Aim: the strain along [001] under uniaxial stress that brings the transverse strain of Sc2InN3 (I4/mmm) to 0.3 %, within 0.1 %. Method: PET-OMAD-S in UPET. My calculations are restricted to the settings -2.4, -1.2, +1.2 and +2.4 %, so I cannot evaluate any value in between.

I begin with a run at +2.4 % and obtain -0.5 %. The last run left the value too low. Given that a crystal that is stretched in one direction usually shrinks across it, the next setting should be -1.2 %. With it I get 0.3 %. The result lies within the tolerance. I end the search after two runs.